# Searching crystals that contain tungsten for a target effective electron mass

We seek, among 13 crystals that contain tungsten, a crystal whose effective electron mass equals 2.55 mₑ to within 0.03 mₑ. Each candidate is computed in turn with LDA in GPAW. From earlier calculations, the band gap of every candidate is already known and is given in the following table.

| candidate | band gap (eV) |
|---|---|
| WTeS (R3m) | 0.51 |
| WMoTe2S2 (Cm) | 0.89 |
| WS2 (P6_3/mmc) | 0.82 |
| WSe2 (P6_3/mmc) | 0.84 |
| BaW2PbO8 (I-4) | 3.52 |
| WAs2O7 (P2_1/c) | 2.62 |
| WMoSe4 (P-6m2) | 0.75 |
| WMoTe4 (P-6m2) | 0.68 |
| BeWO4 (F-43m) | 4.88 |
| WMoO4 (P-6m2) | 0.38 |
| Sr2MgWO6 (I4/m) | 3.03 |
| W3MoSe7S (P3m1) | 0.71 |
| W3MoSe6S2 (P3m1) | 0.51 |

The choice of candidates relies on a trend from earlier results for crystals that contain tungsten: a larger band gap mostly goes with a larger effective electron mass. We begin with Sr2MgWO6, obtaining 1.11 mₑ. Next is BeWO4, whose band gap of 4.88 eV is larger. Its result is 2.56 mₑ. With this, the crystal sought is found after two runs.